The task is to determine the pressure that brings the minimum direct gap of Mg3ZnO4 (Pm-3m) to 4.13 eV, allowing a deviation of 0.05 eV. Each run is a PBE+D4 calculation in CP2K. Consider only 0, 5, 10, 15 and 20 GPa, since runs at any other setting are not possible here.

The first run, at 0 GPa, gives 3.16 eV. At the outermost setting the value is too low. The remaining candidates all lie on one side, and the next is 5 GPa. This run gives 3.42 eV. A straight line through the last two runs reaches the target at about 18.7 GPa. The nearest available setting is 20 GPa, which gives 4.12 eV. The value is accepted. In total, three runs were made.